Which of the crystals that contain oxygen has the wanted minimum direct gap

To find a crystal with a minimum direct gap of 2.515 eV, within 0.070 eV, among 11 crystals that contain oxygen, we calculate the minimum direct gap of the candidates one by one, with PBEsol+D3 in GPAW 26.7.0. For the structures themselves we relied on a previous relaxation with PBEsol. The table below lists the known mean atomic mass of each candidate.

```
candidate	mean atomic mass (u)
MgCO3 (R-3c)	16.9
SiGeO4 (Cmmm)	27.5
Mg4ZnCdO6 (P2/m)	30.9
Na2ZnGeO4 (C222_1)	31.0
SnSiO4 (P2_1)	35.1
Cu4SeO (P-43m)	58.2
Al2GaInO6 (Pm)	33.5
TeH2O3 (P1)	29.6
RbLaSn2O6 (P4/mmm)	55.8
CsCuH2O2 (C2)	38.4
Ga2O3 (C2/m)	37.5
```

For crystals that contain oxygen, earlier results suggest that where the mean atomic mass is higher, the minimum direct gap is mostly smaller. That points us toward the next candidate.

First we calculate SiGeO4 and obtain 3.034 eV.

That is too high, so we turn to a crystal with a higher mean atomic mass: Al2GaInO6, whose mean atomic mass is 33.5 u. It gives 1.958 eV.

If we draw a straight line through the last two results, the target falls at a mean atomic mass of roughly 30.4 u. The closest candidate left is Mg4ZnCdO6, at 30.9 u, which yields 2.538 eV.

The search is complete after three runs, since this crystal meets the requirement.